# A target formation energy among crystals that contain titanium

We look for a formation energy of -3.012 eV/atom, within 0.100 eV/atom, among 12 crystals that contain titanium. The candidates are calculated one after the other with PBEsol, run in the unnamed code.

Earlier calculations give the mean nearest-neighbour distance of each candidate. The table below lists these values.

| candidate | structure | mean nearest-neighbour distance (Å) |
|---|---|---|
| TiNb2N3 | P-6m2 | 2.179 |
| Hf2TiSe6 | Immm | 2.689 |
| Ti3Al2W3 | R32 | 2.553 |
| ZrTiPb2O6 | Fm-3m | 2.143 |
| TiW2Si3Ge3 | Cm | 2.618 |
| Ti2In | P6_3/mmc | 2.744 |
| TiCu4Ag | F-43m | 2.532 |
| TiNb2MoN4 | P3m1 | 2.169 |
| Ti4O | Pm-3m | 2.224 |
| HfTiTa2O8 | C222 | 2.007 |
| TiTa2RuPb4O12 | I4/mmm | 2.107 |
| ZrHfTi2O8 | I-4m2 | 1.846 |

Earlier results for crystals that contain titanium show that those with a larger mean nearest-neighbour distance mostly have a higher formation energy. We use this to guide the choice. The first candidate is TiW2Si3Ge3, which gives -0.313 eV/atom. That is too high, so next we pick a crystal with a smaller mean nearest-neighbour distance: ZrHfTi2O8, at 1.846 Å. It gives -3.238 eV/atom. From the last two points, a straight line gives a mean nearest-neighbour distance of about 1.906 Å for the target. We pick HfTiTa2O8, whose mean nearest-neighbour distance of 2.007 Å is nearest, and obtain -2.957 eV/atom. We are now within the tolerance, so this is the crystal the search was meant to find.